This search covers 11 crystals of space group I4/mmm that contain platinum. The goal is a mean nearest-neighbour distance of 2.1677 Å within 0.0200 Å, and candidates are calculated one after another using PBE in the unnamed plane-wave code. The candidates and their known mean atomic mass are listed below.

\begin{tabular}{lr}
\hline
candidate & mean atomic mass (u) \\
\hline
Al6CuPt2 & 68 \\
Be12Pt & 23 \\
FePt2 & 149 \\
Co2NiCu11Pt2 & 79 \\
Mn2CoNi12Pt & 67 \\
TiPt8 & 179 \\
Pt2BC2 & 85 \\
Cu2Pt & 107 \\
Pt3Rh5 & 137 \\
Pt5Rh3 & 161 \\
Al2Pt & 83 \\
\hline
\end{tabular}

In earlier results for crystals of space group I4/mmm that contain platinum, candidates with a higher mean atomic mass mostly showed a larger mean nearest-neighbour distance. That trend guides the selection here. First up is Pt5Rh3, with a calculated mean nearest-neighbour distance of 2.7699 Å. Since the value is too high, the next choice is Mn2CoNi12Pt, whose mean atomic mass of 67 u is lower. It yields 2.5057 Å. Too high. We move to a crystal with a lower mean atomic mass, namely Be12Pt (23 u), which gives 2.1586 Å. This crystal falls within the tolerance of the target, so the search ends with it.